Setting the band gap of GeSiC2 (P-6m2) by varying the pressure

Calculations with rev-vdW-DF2 in VASP 6.6.1 are used to find a pressure for GeSiC2 (P-6m2). At that setting, the band gap should equal 0.788 eV within 0.030 eV. Only the settings 0, 2, 4, 6 and 8 GPa can be computed. Values between them are not available.

The first run, at 4 GPa, gives 1.108 eV. The result lies too high. A single run cannot tell us the direction. A second run at 0 GPa gives 1.434 eV.

On a linear estimate, the target lies at about 7.9 GPa. The nearest setting we can use is 8 GPa. There the value is 0.796 eV. This lies within the tolerance of the target, so the search ends.

The table gives every run from the steps above. Rows follow the order of calculation.

\begin{tabular}{lr}
\hline
pressure (GPa) & band gap (eV) \\
\hline
4 & 1.108 \\
0 & 1.434 \\
8 & 0.796 \\
\hline
\end{tabular}